Determination of the pressure yielding a specified mean nearest-neighbour distance for Ti2Ni (Fd-3m)

A mean nearest-neighbour distance of 2.494 Å, within 0.001 Å, was sought for Ti2Ni (Fd-3m) by varying the pressure. All runs were performed with PBEsol in VASP 6.6.1. Runs are restricted to the settings 0, 1.5, 3, 4.5 and 6 GPa.

Initially, a value of 2.487 Å was obtained at 3 GPa.

Because pressure usually brings the atoms closer together, a value that is too low indicates on which side the next setting should lie. Accordingly, 0 GPa was tried, with a result of 2.502 Å.

A straight line through the last two runs reaches the target at about 1.6 GPa. The nearest available setting, 1.5 GPa, gave 2.494 Å.

This result is within the tolerance, so the search was concluded.